Question: at which biaxial strain in the (0001) plane does the volume per atom of AlGaIn2O6 (P-6m2) reach 11.199 Å³, within 0.009 Å³? Calculations with PBEsol in VASP 6.6.1 answer it. Runs are possible only at -0.5, 0, +0.5 and +1 %.

The first run, at 0 %, gives 11.257 Å³.

Stretching a crystal usually gives it more volume. With the current value too high, the next setting is -0.5 %, which yields 11.195 Å³.

With this result inside the tolerance, the search is complete.